For BaSrTi2O6 (P4/mmm), the biaxial strain in the (100) plane is varied until the strain normal to the plane lies within 0.200 % of 0.923 %. The strain normal to the plane at each setting is calculated with PBE in VASP 6.6.1. Runs are available only at -2.4, -1.2, +1.2 and +2.4 %.

At +1.2 %, the starting point, the result is -0.800 %. The result so far is too low. Since a crystal that is stretched in a plane usually gets thinner across it, the next run uses -2.4 %, which gives 1.804 %. A straight line through the last two runs reaches the target at about -1.2 %. The nearest available setting, -1.2 %, gives 0.868 %. The value falls inside the tolerance, and the search ends here.